# Finding the strain along [001] under uniaxial stress that sets the mean nearest-neighbour distance of MgZnAl4O8 (F-43m)

The mean nearest-neighbour distance of MgZnAl4O8 (F-43m) should come to 1.915 Å, give or take 0.001 Å. We vary the strain along [001] under uniaxial stress and compute the mean nearest-neighbour distance with PBE in VASP 6.6.1. Calculations exist for -3, -2, -1 and 0 % and for no other settings.

Starting at -2 % yields 1.922 Å.

Because stretching a crystal usually moves its atoms apart, a result that is too high calls for a move toward -3 %. That run gives 1.915 Å.

The value is close enough. The search ends after two runs.